At which biaxial strain in the (001) plane does the band gap of HfSi2O6 (C2) reach 5.04 eV, within 0.01 eV? We answer this with PBE calculations in VASP. The accessible settings are restricted to -0.8, 0, +0.8 and +1.6 %.

At +1.6 %, the result is 4.97 eV.
The opening run at an extreme setting came out too low, which leaves settings on one side only. At 0 %, the value is 5.04 eV.
The result lies within tolerance, so the search stops after two runs.